At which pressure does the density of Hf3BC2 (I4/mmm) reach 12.795 g/cm³, within 0.040 g/cm³? We answer this with PBE calculations in Quantum ESPRESSO. Runs are only possible at the following settings: 0, 4, 8, 12 and 16 GPa.

Our first run is at 0 GPa and gives 12.093 g/cm³.

It is well established that pressure raises the density. With the current value too low, the sensible next choice is 8 GPa, and it yields 12.526 g/cm³.

A linear estimate from the last two results puts the target near 13.0 GPa. We therefore run at 12 GPa, the closest available setting, and obtain 12.727 g/cm³.

That moved toward the target without reaching it, so the next run goes further, to 16 GPa, and gives 12.920 g/cm³.

No available setting works here. The neighbouring settings 12 GPa and 16 GPa bracket the target of 12.795 g/cm³, yet both miss it by more than the tolerance. The closest result comes from 12 GPa, at 12.727 g/cm³. Drawing a straight line between the two results puts the target at roughly 13.4 GPa.